**Finding the biaxial strain in the (001) plane that gives YScIn2N4 (Pm) a chosen mean nearest-neighbour distance**

At which biaxial strain in the (001) plane does the mean nearest-neighbour distance of YScIn2N4 (Pm) reach 2.3121 Å, within 0.0020 Å? Calculations with PET-OMAD-S in UPET answer this. Calculations are available only at the following settings: -1.5, 0, +1.5 and +3 %.

The search begins at 0 %, where the result is 2.2979 Å. The value so far is too low. Since stretching a crystal usually moves its atoms apart, the next setting should lie on the side this indicates, so we try +1.5 %. It gives 2.3121 Å. The result lies within the tolerance, so no further runs are needed.